On the biaxial strain in its plane required for a prescribed mean nearest-neighbour distance of VS2 (single layer)

For VS2 (single layer), the biaxial strain in its plane is sought that yields a mean nearest-neighbour distance of 2.378 Å, with a tolerance of 0.001 Å. Answers are obtained from PBEsol+U calculations carried out with VASP. Runs could be performed exclusively at 0, +1, +2 and +3 %, and no intermediate settings were considered.

The first run, at 0 %, gives 2.368 Å. The current value is too low. As stretching a crystal usually moves its atoms apart, the appropriate next setting is +2 %, for which the calculation returned 2.386 Å.

The straight line through the preceding two runs meets the target at roughly +1.1 %. At the nearest available setting, +1 %, the result is 2.377 Å. The value thus meets the target of 2.378 Å within the stated tolerance, and the search ends here after three runs.